Among 12 crystals with the rock-salt structure, one with a bulk modulus of 78.3 GPa, within 8.0 GPa, was sought. The bulk modulus was calculated for one candidate at a time with the unnamed code at the HSE06 level. For each candidate, the mean nearest-neighbour distance was determined in earlier calculations. These values are listed in the following table.

| candidate | mean nearest-neighbour distance (Å) |
|---|---|
| CdS | 2.727 |
| GaP | 2.557 |
| ZrC | 2.345 |
| AlSe | 2.709 |
| GaTe | 2.925 |
| MgSe | 2.733 |
| TaC | 2.224 |
| GaSe | 2.735 |
| GaSb | 2.869 |
| InSe | 2.928 |
| GaN | 2.105 |
| TaGe | 2.609 |

Among crystals with the rock-salt structure, a larger mean nearest-neighbour distance has mostly been found together with a lower bulk modulus in earlier results. The choice of the next candidate is guided by this. The calculations began with InSe, whose bulk modulus came out as 56.8 GPa. A result below the target was obtained, so GaTe was selected, having a smaller mean nearest-neighbour distance of 2.925 Å. The calculation gave 54.3 GPa. Contrary to the rule of thumb, the result for GaTe departed from the target. The mean nearest-neighbour distance alone is thus insufficient as a guide, and the search was continued. Since the last result was too low, a candidate with a smaller mean nearest-neighbour distance was taken. For GaSb (2.869 Å), 63.4 GPa was obtained. Drawing a straight line through the previous two results pointed to a mean nearest-neighbour distance of about 2.777 Å. Among those left, GaSe (2.735 Å) was closest. Its result was 66.5 GPa. A linear estimate from the last two results placed the target at a mean nearest-neighbour distance of about 2.225 Å. The nearest candidate left was TaC (2.224 Å), which gave 352.6 GPa. A linear estimate from the last two results indicated a mean nearest-neighbour distance of about 2.714 Å. The nearest remaining candidate, AlSe (2.709 Å), yielded 73.1 GPa. This crystal meets the tolerance and is recorded as the result of the search, which required six runs.